Which of 10 crystals that contain nitrogen has an elastic constant C44 of 69.0 GPa, within 6.0 GPa? The elastic constant C44 is calculated for one candidate at a time. The calculations use PET-MAD-S 1.6 in UPET 0.3.1.

The table below shows the formation energy for each candidate. These values come from earlier calculations.

| candidate | formation energy (eV/atom) |
|---|---|
| Y3Sc2InN6 (P3m1) | -1.695 |
| Sc4GaN5 (R-3m) | -1.816 |
| Al5P3N2 (R3m) | -0.739 |
| Ge3Sn3P5N3 (P-6) | 0.356 |
| Si3GeSn2N8 (R3m) | -0.440 |
| AlGa5P2N4 (P3m1) | -0.495 |
| V4N (Pm-3m) | -0.501 |
| ZrHf4N5 (R-3m) | -1.926 |
| Al7P3N4 (R3m) | -0.912 |
| TiTa2Nb3N6 (P3m1) | -1.448 |

Earlier results for crystals that contain nitrogen show a trend. Those with a higher formation energy mostly have a lower elastic constant C44. This guides the choice.

The search begins with Y3Sc2InN6. The elastic constant C44 is 104.6 GPa. That is too high. So the next crystal should have a higher formation energy. The choice is TiTa2Nb3N6, with a formation energy of -1.448 eV/atom. It gives 203.9 GPa. This step went the wrong way. TiTa2Nb3N6 was chosen for its formation energy, but the result moved away. The formation energy alone does not decide. The search continues. To bring the value down to the target, we chose a crystal with a higher formation energy, namely Ge3Sn3P5N3 at 0.356 eV/atom. The result is 21.5 GPa. That is too low. So the next crystal should have a lower formation energy. The choice is AlGa5P2N4, with a formation energy of -0.495 eV/atom. It gives 67.3 GPa. The search ends here. This crystal is the one sought.